To find which of 11 crystals that contain aluminium reaches an elastic constant C11 of 54 GPa within 8 GPa, candidates are calculated in turn with PET-OMat-S in UPET 0.3.1. Previous calculations supply the mean nearest-neighbour distance of all candidates, as shown in the table below.

```
candidate	mean nearest-neighbour distance (Å)
TaAlSiC (R3m)	2.26
AlCd7 (P4/mmm)	3.11
Al5Ni2 (R-3m)	2.52
Ti2AlW2C3 (P3m1)	2.22
TiAl2Co (R3m)	2.58
Mn6AlBSb (P-6)	2.30
AlCoCu (half-Heusler)	2.39
Ti2Ta2Al5Ni (P4mm)	2.73
V2AlN (P6_3/mmc)	2.18
AlIn4As3P2 (R3m)	2.57
ZnAl4Pd (I422)	2.63
```

Previous work on crystals that contain aluminium indicates that a larger mean nearest-neighbour distance usually accompanies a lower elastic constant C11. This relation helps decide which candidate to try next.

1. Starting with Al5Ni2, we obtain 154 GPa.
2. As the result exceeds the target, we turn to a crystal with a larger mean nearest-neighbour distance, namely Ti2Ta2Al5Ni (2.73 Å), which yields 249 GPa.
3. The result for Ti2Ta2Al5Ni moved away from the target, contrary to the rule of thumb, so the mean nearest-neighbour distance is evidently not all that counts. The search continues. Since the last result is too high, AlCd7 is chosen next for its larger mean nearest-neighbour distance of 3.11 Å. The calculation gives 58 GPa.

This is the crystal the search was looking for, so no further candidates need to be checked.